We want the biaxial strain in its plane at which ZnSnTe2 (single layer) has a maximum zone-centre phonon frequency without LO shift of 202.3 cm⁻¹, to within 2.0 cm⁻¹. To find it we run PET-MAD-S 1.6 in UPET at several settings. Runs are possible only at -1.5, 0, +1.5 and +3 %.

We start at 0 % and get 211.5 cm⁻¹. That is too high, and a single run does not tell us which way to go, so we make a second run at +1.5 %. It gives 205.2 cm⁻¹. Right direction, too small a step. So we continue to +3 % and get 197.7 cm⁻¹. The search ends without a match. The target of 202.3 cm⁻¹ lies between the results for +1.5 % and +3 %, which are neighbouring settings, but neither result is within the tolerance. The closer one is +1.5 %, with 205.2 cm⁻¹. A straight line between the two results reaches the target at about +2.1 %.